Picking out one of the crystals that contain vanadium by its Young's modulus

Which of these 14 crystals that contain vanadium has a Young's modulus of 410.5 GPa, within 8.0 GPa? We find out by calculating Young's modulus for one candidate after another with PET-OMAD-S in UPET 0.3.1. The table below collects the formation energy of the candidates, as found in earlier calculations.

```
candidate     structure  formation energy (eV/atom)
TaVN2              P321                     -1.2346
VMo4               Fmmm                     -0.0517
HfVCN               R3m                     -1.1387
VSi3C4             P3m1                     -0.1345
VMoC2              R-3m                     -0.2364
VRuN             P4/nmm                     -0.7231
Ta2V2CN            P3m1                     -0.7676
VAl3             I4/mmm                     -0.2685
VW2N3               R32                     -0.7441
V2SiC            P4/mmm                      0.1507
VRuSi      half-Heusler                     -0.2643
Hf3VC2N2            R3m                     -1.3148
V6SiAs             Pm-3                     -0.5148
Ta2VSi6            C222                     -0.5665
```

So to pick the next candidate, we lean on what earlier results show for crystals that contain vanadium: those with a higher formation energy mostly have a lower Young's modulus.

The first candidate is VAl3, which gives 216.8 GPa. Too low. Next is HfVCN, whose formation energy is lower at -1.1387 eV/atom, and it gives 415.2 GPa. That's within the tolerance of the target, so we have found our crystal.